At which biaxial strain in the (010) plane does the in-plane stress of ZrHf4Ti3O4 (Cm) reach 5.90 GPa, to within 0.60 GPa? Calculations with PBEsol in VASP are used to find out. Runs are possible at -1.6, -0.8, +0.8 and +1.6 % and at no other settings.

The search starts at -1.6 %. The result there is -6.60 GPa.
So far the result is too low. Given that more stretching needs more tensile stress, the setting on the side indicated is +0.8 %, and it yields 2.95 GPa.
From the last two runs, a linear estimate places the target near +1.54 %. The run at +1.6 %, the nearest available, yields 5.70 GPa.
Since this is close enough to 5.90 GPa, the search ends at this point.